Screening crystals that contain platinum for a given volume per atom

My goal was to find, among 13 crystals that contain platinum, one whose volume per atom comes to 12.869 Å³ within 0.300 Å³. I ran PBEsol calculations in the unnamed plane-wave code for one candidate at a time.

The table below gives the mean atomic mass of each candidate, known before the search.

```
candidate   structure  mean atomic mass (u)
Pd3Pt      Cu3Au type                128.59
Cr3Pt2W3          R32                137.21
Mn3Ni2Pt         Pmma                 79.55
PtRh3      Cu3Au type                125.95
LaPt2Si2       I4/mmm                117.05
PtSb        NiAs type                158.42
Pt3O4           Pm-3n                 92.75
PtBi        NiAs type                202.03
Pt6SiGe2        P-62m                149.31
AlCuPt2        I4/mmm                120.17
Cr2PtW           Ama2                120.73
Au3Pt      Cu3Au type                196.50
PtAs        NiAs type                135.00
```

Earlier results for crystals that contain platinum show that those with a higher mean atomic mass mostly have a larger volume per atom, so I used that to guide my choice.

The first candidate was Cr3Pt2W3. Its volume per atom is 13.997 Å³. Too high. Next I took PtRh3, whose mean atomic mass is lower (125.95 u), and got 13.867 Å³. The result exceeded the target, and a candidate with a lower mean atomic mass was chosen, LaPt2Si2 at 117.05 u. This gave 17.914 Å³. LaPt2Si2 moved the result away from the target despite its mean atomic mass, which shows that mean atomic mass isn't the whole story. The search went on from there. The next candidate, Mn3Ni2Pt, has a lower mean atomic mass of 79.55 u and gives 12.764 Å³. So this is the crystal I was looking for, and I stopped after four runs.